The biaxial strain in the (001) plane is sought at which the density of MgNb3 (Pm-3n) reaches 7.038 g/cm³, within 0.006 g/cm³. This is answered by calculations with PBEsol in VASP. Only the settings -1, 0, +1 and +2 % are available for runs.

The first run is made at 0 %. It gives 7.051 g/cm³. +1 % is chosen next. The reason is that the current value is too high and stretching a crystal usually lowers its density. The run at +1 % gives 7.036 g/cm³.

This lies within the tolerance of the target. The search is finished after two runs. If the runs are interpolated, 7.038 g/cm³ is reached at about +0.87 %.